With LDA in Quantum ESPRESSO, the static permittivity of 8 crystals that contain magnesium is calculated in turn to find one within 0.2 of 12.3.

Known values of band gap from earlier calculations:

```
candidate	structure	band gap (eV)
MgSiO3	R-3	6.42
MgZnO2	P-4m2	2.04
MgS	rock salt	2.65
Mg3SeS2	P-3m1	1.88
MgZnO2	P4/mmm	1.78
Mg3ZnO4	P4/mmm	2.82
MgBe2N2	P-3m1	4.16
MgBe2P2	P-3m1	0.48
```

In earlier results for crystals that contain magnesium, band gap and static permittivity mostly move in opposite directions, a larger band gap coming with lower values of static permittivity. The next candidate is chosen accordingly.

The first result, for MgS, is 14.3.

This is more than the target, which points toward a larger band gap. Mg3ZnO4, with 2.82 eV, gives 12.2.

That meets the target of 12.3, and the search stops after two runs.